Finding a crystal with a chosen substitution energy among silicon-doped crystals

This search covers 11 silicon-doped crystals. The goal is a substitution energy of 3.6 eV, within 0.2 eV. Candidates are calculated one at a time with r2SCAN in VASP.

For each candidate, the change in volume per atom is already known from previous calculations. The table collects them.

| candidate | crystal structure | defect | change in volume (%) |
|---|---|---|---|
| Al2GaSb3 | I-4m2 | Si-doped, cell of 30 atoms | -1.7 |
| Li2GaIr | F-43m | Si-doped, cell of 32 atoms | -0.6 |
| NbAsO5 | P4/nmm | Si-doped, cell of 28 atoms | -1.4 |
| Be2AlGaIr4 | R-3m | Si-doped, cell of 32 atoms | -0.5 |
| Ga3Sb2As | I-4m2 | Si-doped, cell of 30 atoms | -0.4 |
| AlBO3 | R-3c | Si-doped, cell of 40 atoms | 2.5 |
| TiTaAl6 | P4/mmm | Si-doped, cell of 32 atoms | -0.8 |
| Al5Mo | P6_322 | Si-doped, cell of 36 atoms | -0.5 |
| YAl2Ge2 | P-3m1 | Si-doped, cell of 30 atoms | -0.2 |
| LiMgP | half-Heusler | Si-doped, cell of 48 atoms | 1.0 |
| Cu2ZnSnSe4 | I-4 | Si-doped, cell of 32 atoms | 2.7 |

Earlier data on silicon-doped crystals help here. In these, the substitution energy is mostly higher where the change in volume per atom is larger. This tells us which candidate to try.

1. Si-doped Al5Mo is calculated first. Its substitution energy is 0.7 eV.
2. The result is below the target. The next candidate should have a larger change in volume per atom. We take Si-doped LiMgP, whose change in volume per atom is 1.0 %. It gives 3.3 eV.
3. The last result is too low. We therefore try Si-doped AlBO3, whose change in volume per atom of 2.5 % is larger. This gives 3.7 eV.

The result is close enough to the target. This crystal is the answer.